For EuO (rock salt), the share of Eu replaced by Ba that gives a shear modulus of 51.6 GPa, within 1.0 GPa, is sought with MACE-MPA-0 calculations in MACE 0.3.16. The search is limited to runs at 0, 25, 50, 75 and 100 %.

A first calculation at 75 % yields 39.2 GPa.

This is below the target. To find the direction, a second run follows at 100 %, giving 34.2 GPa.

The value moved away from the target, so the search turns to 50 %: 45.5 GPa.

A straight line through the last two runs reaches the target at about 23 %. The nearest available setting, 25 %, gives 51.6 GPa.

The result lies within tolerance, and the search is complete after four runs.